# The search for a given formation energy among crystals that contain mercury

Which of 11 crystals that contain mercury has a formation energy of −0.5530 eV/atom, within a tolerance of 0.0300 eV/atom? To answer this, the formation energy of individual candidates is calculated in turn with r2SCAN in VASP 6.6.1. The table below gives the mean atomic mass of the candidates, known before the search begins.

| candidate | structure | mean atomic mass (u) |
|---|---|---|
| RbHg2AsSe | I-4m2 | 128.11 |
| Ag2HgI4 | P-42m | 131.99 |
| LuCuHgAs2 | P3m1 | 117.79 |
| HgSb3 | I4/mmm | 141.47 |
| Y4CdAgHg2 | R-3m | 122.14 |
| MgHg3Te4 | Pm | 142.06 |
| CuAgHgGeSe4 | Aem2 | 95.06 |
| Hg4PbTe4Se | R3m | 159.89 |
| HgPbTeS | Pmm2 | 141.86 |
| Cs2HgPbBr6 | P4/mmm | 115.30 |
| Mg5HgTe3S3 | P3m1 | 66.76 |

For crystals that contain mercury, previous results suggest that the mean atomic mass and the formation energy tend to rise together: those with a higher mean atomic mass mostly have a higher formation energy. This serves as a guide in the present search.

For Ag2HgI4, the first crystal considered, the formation energy comes out as −0.4666 eV/atom. Since the result exceeds the target, the next candidate is chosen with a lower mean atomic mass. This is RbHg2AsSe, with a mean atomic mass of 128.11 u, and its calculation yields −0.3876 eV/atom. With RbHg2AsSe, the result diverged from the target in spite of the rule of thumb, which suggests that more than the mean atomic mass is involved. Since the result exceeds the target, the next candidate is chosen with a lower mean atomic mass. This is LuCuHgAs2, with a mean atomic mass of 117.79 u, and its calculation yields −0.5607 eV/atom. With this result, the crystal sought has been found, the target of −0.5530 eV/atom having been met after three runs.